Pressure needed for a given lattice parameter a in Ba2TiPbO6 (P4/mmm)

This entry records a search for the pressure at which Ba2TiPbO6 (P4/mmm) attains a lattice parameter a of 4.1216 Å to within 0.0050 Å, using PBE in the unnamed code. Calculations for this entry are available only at 0, 2.5, 5, 7.5 and 10 GPa.

The first run, at 0 GPa, gives 4.1944 Å. So far the result is too high. It is known that pressure usually shortens the lattice parameters, so 5 GPa is the natural next step, and it gives 4.1440 Å. By a linear estimate from the last two runs, the target should lie near 7.2 GPa. Using the closest available setting, 7.5 GPa, gives 4.1221 Å. With this the result falls inside the tolerance, so no further runs are needed.